## The transverse speed of sound across crystals that contain silver and the choice of a candidate

The aim of this numerical experiment is to find, among 12 crystals that contain silver, one whose transverse speed of sound is 1.9 km/s within 0.1 km/s. The transverse speed of sound is calculated with MACE-MPA-0 in MACE 0.3.16, one candidate at a time.

For each candidate, the volume per atom is already known from previous calculations, as the table shows.

| candidate | structure | volume per atom (Å³) |
|---|---|---|
| Al2GaAg3O6 | C2/m | 11.84 |
| Ca2AlAgTe4 | I-42m | 38.35 |
| CoCu2Ag | Pmmm | 13.30 |
| Cu5Ag | P4/mmm | 13.08 |
| Co2AgIr | Pmm2 | 13.89 |
| AgAu3Bi4O8 | Imm2 | 18.56 |
| InNiCuAg | P4/mmm | 15.32 |
| TiAlCuAg | P4mm | 15.29 |
| Na5Li2AgO4 | C2/m | 14.91 |
| Zn2AgBiO4 | Pmc2_1 | 14.17 |
| Ni3Ag3Sn2 | P-6m2 | 16.13 |
| Ag4Hg4Pd | I4/mmm | 19.65 |

Since earlier results for crystals that contain silver show a lower transverse speed of sound mostly accompanying a larger volume per atom, this relation serves as a guide in the search.

For Na5Li2AgO4, with which the search opens, the result is 2.3 km/s. Since the result lies above the target, we turn to a crystal with a larger volume per atom, namely Ag4Hg4Pd at 19.65 Å³. It gives 1.0 km/s. From the last two results on a straight line, the target lies at about 16.37 Å³ in volume per atom. The run on Ni3Ag3Sn2 (16.13 Å³) gives 1.8 km/s. That agrees with the target of 1.9 km/s closely enough, so this is the crystal in question, and the search stops.